Which of these 17 crystals that contain boron has a density of 7.4 g/cm³, within 0.3 g/cm³? We calculate the density for one candidate at a time, using TM in VASP 6.6.1. For every candidate, the mean atomic mass is known in advance:

```
candidate	structure	mean atomic mass (u)
GaBP2	P3m1	36
ReB3	R-3m	55
CrB3	R-3m	21
B2SbP	P-4m2	44
BN	zinc blende	12
VMoB2	Amm2	42
MoB3	R-3m	32
TiVB2	Amm2	30
BP	wurtzite	21
BP	WC type	21
VWB2	Amm2	64
BP	R-3m	21
BSb	wurtzite	66
ScB2	P6/mmm	22
B2AsP	P-4m2	32
B2PN	P-4m2	17
BP	NiAs type	21
```

Earlier results tell us something useful about crystals that contain boron: when the mean atomic mass is higher, the density is mostly higher as well. This guides which candidate we pick.

1. Our first candidate, B2PN, gives 3.2 g/cm³.
2. The value is below the target. We move to a higher mean atomic mass and pick VMoB2, with 42 u, which gives 7.3 g/cm³.

We have found our crystal, so the search is finished.